Task: find which of 13 crystals that contain phosphorus had a minimum direct gap of 3.271 eV, within 0.200 eV. The minimum direct gap was calculated with GLLB-SC in GPAW, one candidate at a time. Structures used here came from an earlier relaxation with r2SCAN. The table gives the known mean atomic mass of every candidate.

| candidate | mean atomic mass (u) |
|---|---|
| GaInP2 (P-4m2) | 62 |
| B2SbP (R3m) | 44 |
| HfPN3 (Amm2) | 50 |
| AlIn3P4 (P-43m) | 62 |
| B3AsP2 (P3m1) | 28 |
| Mg4PBr5 (P-62m) | 53 |
| P3N5 (Imm2) | 20 |
| B6P (R-3m) | 14 |
| B2SbP (P-4m2) | 44 |
| In3AsP2 (P3m1) | 80 |
| In2AsP (P-4m2) | 84 |
| CdGeP2 (I-42d) | 62 |
| AlInSbP (Pmm2) | 74 |

Among crystals that contain phosphorus, a higher mean atomic mass had mostly gone with a smaller minimum direct gap in earlier results. The search was steered by this. Started with HfPN3, which gave 2.416 eV. To bring the value up toward the target, a lower mean atomic mass was tried: B2SbP (R3m), at 44 u, which gave 1.754 eV. Against the rule of thumb, the value for B2SbP (R3m) moved further from the target. So the mean atomic mass was not the only factor, and the search continued. Since the value was too low, the next candidate needed a lower mean atomic mass. P3N5, at 20 u, was run and gave 5.586 eV. Fitting a straight line to the last two results pointed to a mean atomic mass of about 34 u. Next was B3AsP2, with 28 u, the nearest available. Result: 3.228 eV. Its result lay within the tolerance, so this was the crystal looked for. The search ended after four runs.